### Which of the films that contain germanium has the wanted work function?

The aim here is to find, among 8 films that contain germanium, one with a work function of 4.391 eV to within 0.030 eV. Each candidate is calculated in turn using PBEsol in Quantum ESPRESSO.

The table below summarizes what earlier calculations give for the mean nearest-neighbour distance of each candidate.

\begin{tabular}{lrrr}
\hline
candidate & crystal structure & film & mean nearest-neighbour distance (Å) \\
\hline
RuGe2(111) & fluorite & 6.8 Å & 2.4777 \\
SrFePdGe2(100) & I-4m2 & 4.2 Å & 2.5360 \\
SiGePbC(11-20) & R3m & 5.7 Å & 2.0738 \\
SnGeSiC(11-20) & P3m1 & 5.6 Å & 2.0447 \\
PtGe(100) & Pnma & 11.5 Å & 2.4791 \\
MgMnGe(100) & P4/nmm & 5.7 Å & 2.5253 \\
PdGe(010) & Pnma & 3.6 Å & 2.5011 \\
Pd2SiGe(010) & Pmc2\_1 & 18.5 Å & 2.4417 \\
\hline
\end{tabular}

The choice is guided by earlier results for films that contain germanium: those whose mean nearest-neighbour distance is larger mostly have a work function that is smaller.

We begin with SnGeSiC(11-20), whose work function comes out as 4.966 eV.

The last result is too high, which points to a crystal with a larger mean nearest-neighbour distance. For Pd2SiGe(010), with 2.4417 Å, we get 4.374 eV.

This is the crystal we were looking for, so the search stops here.